### Looking through films with (110) faces that contain oxygen for a set value of electron affinity

Which of these 9 films with (110) faces that contain oxygen comes to an electron affinity of 3.2 eV within 0.1 eV? Candidates are taken one at a time, with HSE06 calculations in the unnamed code. From earlier work, the mean nearest-neighbour distance of each candidate is as follows.

```
candidate      crystal structure    film  mean nearest-neighbour distance (Å)
Ti3Pb2O8(110)               C2/m  10.6 Å                                 1.93
Mn2As2O7(110)               C2/m  10.4 Å                                 1.76
AlWO4(110)                  C2/m   9.7 Å                                 1.85
MoO2(110)               fluorite   8.7 Å                                 2.05
Co2As2O7(110)               C2/m   5.0 Å                                 1.74
Sr2SnO4(110)                Cmce   7.8 Å                                 2.10
NiMoO4(110)                 Cmcm  14.1 Å                                 1.79
Ba4P2O(110)                 Cmce   6.5 Å                                 2.74
Bi2SeO6(110)                Ccce   5.3 Å                                 1.85
```

As a guide: in earlier results for films with (110) faces that contain oxygen, a larger mean nearest-neighbour distance usually came with a smaller electron affinity.

Starting with Mn2As2O7(110): 3.7 eV. Above target, hence a candidate with a larger mean nearest-neighbour distance: Ti3Pb2O8(110), with 1.93 Å, giving 2.4 eV. As the result is below the target, the next candidate should have a smaller mean nearest-neighbour distance. NiMoO4(110), at 1.79 Å, comes out at 3.3 eV. This is the crystal we were looking for, so the search stops here.